The aim was to find the share of Ti replaced by Sc at which the Poisson's ratio of TiN (rock salt) reached 0.170, within 0.004. Calculations with PET-OMAD-S in UPET were used. Runs were possible only at 0, 25, 50, 75 and 100 %.

The first run, at 50 %, gave 0.197.
One run above the target left the direction open, so the next was made at 0 %. It gave 0.254.
The last two results, joined by a straight line, pointed to about 74 %. The nearest setting was 75 %, which gave 0.186.
A straight line through the last two runs reached the target at about 93 %. The nearest available setting, 100 %, gave 0.170.
This was close enough to 0.170 to end the search. In total it took four runs.